Selecting from crystals of space group P-3m1 by minimum direct gap

The minimum direct gap is to be 0.613 eV, within 0.090 eV, for one of 9 crystals of space group P-3m1. Candidates are calculated singly with PBE+D3(BJ), using VASP.

For every candidate the mean atomic mass is known in advance:

| candidate | mean atomic mass (u) |
|---|---|
| TiSb2H2O6 | 35 |
| Zn2Al2S5 | 38 |
| HfSb2H2O6 | 47 |
| ZrSb2H2O6 | 39 |
| Al2S3 | 30 |
| SiSn3Se8 | 85 |
| CdB2I8 | 104 |
| AlBN2 | 16 |
| ZrHf3Se8 | 105 |

We are guided by earlier results for crystals of space group P-3m1: where the mean atomic mass is higher, the minimum direct gap is mostly smaller.

The first candidate is HfSb2H2O6. Its minimum direct gap comes out at 2.879 eV. Too high, so ZrHf3Se8 is tried next, with its higher mean atomic mass of 105 u. Result: 0.358 eV. A straight line through the last two results puts the target at a mean atomic mass of about 99 u. Of those left, CdB2I8 is nearest (104 u) and gives 0.631 eV. This crystal therefore meets the requirement, which ends the search.